Here's a search for the strain along [001] under uniaxial stress at which SiO2 (I4_1/amd) has a volume per atom of 8.64 Å³ (tolerance 0.01 Å³). All runs are PBEsol, done in Quantum ESPRESSO. For reference, the setup only allows runs at -2, -1, 0, +1 and +2 %.

Starting at +2 %, the result is 8.73 Å³.

The current value is too high, and stretching a crystal usually gives it more volume. That makes 0 % the sensible next step. It gave 8.64 Å³. That sits within the tolerance of the target, so no further runs are needed. Total: two runs.